Which of 13 crystals that contain bismuth has a density of 3.9 g/cm³, within 0.2 g/cm³? To answer this, the density was calculated one candidate at a time using PBEsol in GPAW. The mean atomic mass of every candidate is already known and is listed in the table below.

```
candidate        structure  mean atomic mass (u)
LiCuBi        half-Heusler                 93.16
Bi2Sb2Te3Se3          C2/m                128.12
Sr2RuBiO6            Fm-3m                 58.13
LuPtBi              P4/nmm                193.01
BiSbO4              P2_1/c                 65.79
KMnBi               P4/nmm                101.01
LiHg2Bi            Heusler                154.28
BaLaBiH8                C2                 44.84
Rb2AgBiF6            Fm-3m                 60.18
CsBi                P4/mmm                170.94
Cs2AuBiI6           P4/mmm                143.32
CuAuSnBi              P3m1                147.05
Rb2AgBiCl6           Fm-3m                 70.05
```

For crystals that contain bismuth, earlier results indicate that a higher mean atomic mass usually goes together with a higher density. This helped in deciding which candidate to try.

The search begins with Bi2Sb2Te3Se3, for which the calculation gives 7.1 g/cm³.

The value is above the target, so the search moves to a candidate with a lower mean atomic mass. This is Rb2AgBiCl6, whose mean atomic mass is 70.05 u, and it gives 3.9 g/cm³.

This meets the target of 3.9 g/cm³ within the tolerance, so the search ends with this crystal after two runs.